Finding the biaxial strain in the (001) plane at which SiO2 (P1) reaches a target effective electron mass

This search varies the biaxial strain in the (001) plane for SiO2 (P1) until its effective electron mass comes within 0.05 mₑ of 2.48 mₑ. Each run uses LDA in CP2K. The crystal structures come from an earlier relaxation with PBEsol. Runs are possible only at -1, -0.5, 0, +0.5 and +1 %.

Starting at 0 %, the calculation returns 2.36 mₑ. The value lies below the target, and a single point gives no direction. We therefore try −1 % and get 2.90 mₑ.

The target lies between the results at −1 % and 0 %, so the next run uses −0.5 %, between the two. It gives 2.62 mₑ. The search ends without a match. The target of 2.48 mₑ lies between the results for −0.5 % and 0 %, two neighbouring settings, yet both miss by more than the tolerance. 0 % comes closest and gives 2.36 mₑ. Linear interpolation puts the target at about −0.23 %.